## The pressure at which AlNi (CsCl type) reaches a target density

This entry records a search for the pressure that brings the density of AlNi (CsCl type) to 6.388 g/cm³, with a tolerance of 0.020 g/cm³. Each run uses EAM in LAMMPS. Runs can be carried out at 0, 3, 6, 9 and 12 GPa, and nowhere in between.

The search begins at 9 GPa, which gives 6.585 g/cm³. At this stage the result is too high. It is known that pressure raises the density, so the search moved to 3 GPa, which gave 6.377 g/cm³. This lies within the tolerance, so the search ends here.